The search covers 10 crystals that contain oxygen. Target: a minimum direct gap of 0.8 eV, within 0.1 eV. Each candidate is calculated in turn, with LDA in VASP. Known values of the formation energy, from earlier calculations, are as follows:

| candidate | formation energy (eV/atom) |
|---|---|
| GaInCu2O4 (P2/m) | -1.489 |
| Ca2CdO3 (P-3m1) | -2.722 |
| ZrAl2PbO6 (R32) | -2.999 |
| CaCo2O4 (spinel) | -1.940 |
| Lu2MgO4 (I4/mmm) | -3.534 |
| La2YAlO6 (C2/m) | -3.758 |
| RbKGe2O3 (R-3m) | -1.731 |
| MgZnGe2O6 (R3) | -2.264 |
| Ba2TaBiO6 (Fm-3m) | -2.904 |
| Mg2ZrGeO6 (R3) | -3.001 |

Earlier results cover crystals that contain oxygen. In these, the minimum direct gap is mostly smaller where the formation energy is higher. The search uses this as a guide. The search starts with MgZnGe2O6. The result is 3.3 eV. That is too high. The next candidate has a higher formation energy: GaInCu2O4, at -1.489 eV/atom. It gives 0.8 eV. This is the crystal sought. The search ends after two runs.